For Na2TaNbO6 (R3), the strain along [0001] under uniaxial stress giving a band gap of 2.572 eV (within 0.005 eV) is determined by a series of PBE runs in SIESTA. Calculations are available for -0.75, 0, +0.75 and +1.5 % only.

A first run at 0 % gives 2.500 eV. As the result is too low and its dependence on the setting is not yet known, −0.75 % is tried as a second point. It yields 2.464 eV. A linear estimate from the last two runs places the target at about +1.50 %, so the nearest available setting, +1.5 %, is used. It gives 2.570 eV. The target is thus met within the tolerance after three runs.